I looked for the biaxial strain in the (001) plane that brings the volume per atom of InN (zinc blende) to 15.08 Å³, within 0.02 Å³, using LDA in VASP and trying one setting after another. Bear in mind that the calculations can be set up at -3, -2, -1 and 0 % and at no other settings.

To begin with I tried 0 %, which gave 15.12 Å³. Since the value was too high and stretching a crystal usually gives it more volume, the sensible next step was -2 %. It gave 14.91 Å³. Because the target falls between the values at -2 % and 0 %, the obvious next setting was -1 %, which gave 15.02 Å³. No setting reached the target in the end. -1 % and 0 % are neighbours among the available settings, and 15.08 Å³ lies between their results, yet neither result falls within the tolerance. The closer of the two is 0 %, with 15.12 Å³, and a straight line between them reaches the target at about -0.4 %.